At which pressure does the change in volume per atom of WMoO6 (Amm2) come to -4.42 %, to within 0.20 %? This is answered here by PBE calculations using VASP. The available settings are restricted to 1.5, 3, 4.5 and 6 GPa.

Starting at 4.5 GPa, the calculation yields -3.42 %.

This is too high. Since one run does not show which direction to take, a second run is made at 3 GPa, giving -2.42 %.

A straight line through the last two runs reaches the target at about 6.0 GPa. The nearest available setting, 6 GPa, gives -4.34 %.

The tolerance is met, and no further runs are needed. In all, three runs were made.